Target: a lattice parameter a of 6.129 Å for NbAu3Se4 (P-43m), within 0.006 Å. Calculations with PBE in the unnamed code search over share of Se replaced by S. The search is limited to runs at 0, 25, 50 and 75 %.

At 25 %, the result is 6.083 Å.
That is too low, and one run does not show which way to go. A second run at 75 % gives 6.003 Å.
The last step went the wrong way, so 0 %, on the other side, is next. It gives 6.127 Å.
This is within tolerance of the target, 6.129 Å, and the search ends after three runs.